The aim was a Young's modulus of 180 GPa for Si3Ge3N8 (P-6), to within 6 GPa, by adjusting the share of Si replaced by Sn. The calculations used PBE in the unnamed code. Runs are possible at 0, 33.3, 66.7 and 100 % and at no other settings.

At 66.7 %, the calculation gives 148 GPa. That is too low, and a single run does not show which way to go, so the next run was at 33.3 %. It gave 177 GPa. At 33.3 %, the result of 177 GPa meets the target of 180 GPa. This took two runs.